Which of 12 crystals of the CdI2 type has a band gap of 1.08 eV, within 0.10 eV? To find out, we calculate the band gap with HSE06+D3(BJ) in VASP for one candidate after another. The crystal structures were relaxed beforehand with a different method, r2SCAN+D3(BJ). The following table lists the known mean atomic mass of each candidate.

\begin{tabular}{lr}
\hline
candidate & mean atomic mass (u) \\
\hline
PdO2 & 46.1 \\
SiSe2 & 62.0 \\
NbTe2 & 116.0 \\
SnS2 & 60.9 \\
NbS2 & 52.3 \\
SiO2 & 20.0 \\
TaS2 & 81.7 \\
NiO2 & 30.2 \\
PtO2 & 75.7 \\
ZrSe2 & 83.1 \\
ZrS2 & 51.8 \\
HfS2 & 80.9 \\
\hline
\end{tabular}

In earlier results for crystals of the CdI2 type, the band gap was mostly smaller when the mean atomic mass was higher. The next candidate is chosen with this in mind.

The first candidate is PdO2, whose band gap comes out at 2.43 eV. The value is too high, which points to a higher mean atomic mass. The next choice, SiSe2 at 62.0 u, yields 1.09 eV. This is the crystal we were looking for, and the search ends here.